The aim is to find the pressure at which the mean nearest-neighbour distance of MgSn5O6 (Cm) equals 2.082 Å to within 0.002 Å. Calculations were performed with r2SCAN+D3(BJ) in GPAW 26.7.0. Within this data set, the setting takes the values 0, 3, 6 and 9 GPa only.

The search starts at 0 GPa, with a result of 2.109 Å. It is known that pressure usually brings the atoms closer together. As the value so far is too high, the next run used 6 GPa and yielded 2.087 Å. The target has not yet been reached in this direction. A run further on, at 9 GPa, gives 2.079 Å. Neither 6 GPa nor 9 GPa, which are neighbouring settings, gives a result within the tolerance of the target, although the target of 2.082 Å lies between their results. The closer of the two is 9 GPa, at 2.079 Å. The target would be reached at about 7.9 GPa on a straight line between them.

Table of all runs, in order of execution:

```
pressure (GPa)	mean nearest-neighbour distance (Å)
0	2.109
6	2.087
9	2.079
```